## Searching crystals of three elements for a target density

Using VASP with PBE, density is calculated candidate by candidate to find which of 10 crystals of three elements reaches 7.94 g/cm³ within 0.10 g/cm³. Each candidate's mean atomic mass, available beforehand, is tabulated below.

```
candidate,structure,mean atomic mass (u)
MgCr2O4,spinel,27
Sr2Cd5Cu5,P-6m2,88
InCu2Sb,Pmn2_1,91
NdRuO3,cubic perovskite,59
BaZrO3,Imma,55
Ge3Se2S,P-3m1,68
TiGa3O6,R3,35
Ni2Ru3Si10,Immm,47
HfSi2O6,C222,37
La3CoBr3,Pm-3m,102
```

The choice of candidates relies on a trend from earlier results for crystals of three elements: a higher mean atomic mass mostly goes with a higher density.

The first candidate, MgCr2O4, gives a density of 4.28 g/cm³. Since the value is too low, InCu2Sb is tried next, having a higher mean atomic mass of 91 u. It yields 7.95 g/cm³. Matching the target of 7.94 g/cm³, this crystal is the one sought, found after two runs.